Question: at which biaxial strain in the (001) plane does the strain normal to the plane of SnPbO2 (P4/nmm) reach -1.19 %, within 0.20 %? Calculations with PBE+D3(BJ) in SIESTA answer it. The set of possible settings is fixed. It consists of -1.6, -0.8, +0.8 and +1.6 %.

At +1.6 %, the first run gives -2.10 %.

Because a crystal that is stretched in a plane usually gets thinner across it and the current value is too low, the next setting to try is -0.8 %. This yields 0.94 %.

The last two runs define a straight line. It hits the target near +0.88 %. The run at +0.8 %, the nearest setting, gives -1.24 %.

The tolerance is met. The search stops here.